## Selection of crystals of four elements by formation energy

Starting from 13 crystals of four elements, candidates were calculated one by one with PBEsol in the unnamed plane-wave code to find one with a formation energy of −0.460 eV/atom, within 0.060 eV/atom.

Before the search, the volume per atom of each candidate was already known from earlier calculations:

```
candidate           volume per atom (Å³)
Ba2CaPb3O9 (P-3m1)                 15.40
CaMgZn4As4 (P2/m)                  19.55
MnRhB2P2 (Pm)                      11.02
HfNbVN3 (I4mm)                     10.35
ZrTi5CrN7 (I4mm)                    9.63
LiCSN (R3m)                        20.36
Al3Ga4InSb8 (Pm)                   29.49
Ge3Sn3P2N6 (P-6)                   17.41
TaGaCd2P4 (Pmm2)                   22.95
Al2In2BiAs3 (Pm)                   27.54
InCo4AuSe8 (F-43m)                 19.01
CaPdBN (P4/nmm)                    13.19
Al10Ni3PtRh (Pm)                   15.75
```

For crystals of four elements, earlier results indicated that the formation energy is mostly higher where the volume per atom is larger. This was used to pick candidates.

The search started from CaPdBN, which gave −0.987 eV/atom. Since the value was too low, InCo4AuSe8 was calculated next, as its volume per atom of 19.01 Å³ was larger. The result was −0.321 eV/atom. A straight line through the last two results put the target at a volume per atom of about 17.80 Å³. Of the crystals left, Ge3Sn3P2N6 came nearest (17.41 Å³), and it gave 0.222 eV/atom. Against expectation from the volume per atom, the result for Ge3Sn3P2N6 moved away from the target. The search continued with other candidates. Since the value was too high, Ba2CaPb3O9 was calculated next, as its volume per atom of 15.40 Å³ was smaller. The result was −1.667 eV/atom. The straight line through the two latest results met the target at a volume per atom of about 16.68 Å³, and Al10Ni3PtRh, at 15.75 Å³, was the nearest candidate left. It gave −0.500 eV/atom. The search ended here, since this crystal was the one being looked for.